### A search among crystals that contain copper for a given density of states near the Fermi level

The task is to identify, among 13 crystals that contain copper, one with a density of states near the Fermi level of 1.83 states/eV per atom within 0.04 states/eV per atom. Calculations with WC in Elk are carried out for one candidate at a time. Structural relaxation had been carried out in advance with PBE, and the resulting geometries were used as given. The known values of mean atomic mass for the candidates are collected in the table below.

\begin{tabular}{lrr}
\hline
candidate & structure & mean atomic mass (u) \\
\hline
TaAl2Cu & I4/mmm & 75 \\
Ni2Cu5 & C2/m & 62 \\
AlCu3 & Fm-3m & 54 \\
CuPd3 & Pmmm & 96 \\
TaCu2 & cubic Laves & 103 \\
CuSn & CsCl type & 91 \\
AlCu & CsCl type & 45 \\
CuRu & P4/mmm & 82 \\
Sc2Cu3Ru3C2 & P4mm & 61 \\
InCu & P4/mmm & 89 \\
CuSn & P4/mmm & 91 \\
CuPt3 & Pmmm & 162 \\
InCu & CsCl type & 89 \\
\hline
\end{tabular}

Earlier results for crystals that contain copper show that those with a higher mean atomic mass mostly have a higher density of states near the Fermi level, and this guides the choice of candidates.

The first candidate is AlCu, whose density of states near the Fermi level comes out as 0.35 states/eV per atom.

As the value is too low, the search moved to a higher mean atomic mass, taking CuPd3 (96 u). The outcome was 1.44 states/eV per atom.

From a linear estimate through the last two points, a mean atomic mass of about 114 u is expected to meet the target. TaCu2, with 103 u, lies closest, and it gave 1.81 states/eV per atom.

This identifies the crystal sought, and no further candidates need to be examined.